Here we search for one setting. What biaxial strain in its plane brings the electron affinity of Sc2PICl2 (single layer) to 3.88 eV? We accept any result within 0.01 eV. The runs use VASP with PBEsol. We can only run the calculation at a fixed set of settings. These are -3, -1.5, 0, +1.5 and +3 %.

Run one, at 0 %, gives 3.77 eV. The result lies below the target. One run gives no direction, so we test -3 %. That gives 3.88 eV. This is close enough to the target of 3.88 eV. We stop here.